The search concerned AlIn2SbAs2 (P3m1): at which pressure would its density be 5.42 g/cm³, within 0.03 g/cm³? It was carried out with PBEsol in GPAW. Only the settings 0, 2, 4 and 6 GPa were open to calculation.

The search began at 0 GPa, where the value came out at 5.18 g/cm³. So far the result had been too low. It is known that pressure raises the density. The search therefore moved to 2 GPa, and this gave 5.35 g/cm³.

The value had moved the right way but not far enough. The next run was made further along, at 4 GPa, and gave 5.52 g/cm³. The results for 2 GPa and 4 GPa, two neighbouring settings, bracketed the target of 5.42 g/cm³ without either lying within the tolerance, so no setting was found. The closest result, 5.35 g/cm³, came from 2 GPa. A linear estimate put the crossing at about 2.8 GPa.

The complete record of runs, in the order in which they were made, is given in the following table.

```
pressure (GPa),density (g/cm³)
0,5.18
2,5.35
4,5.52
```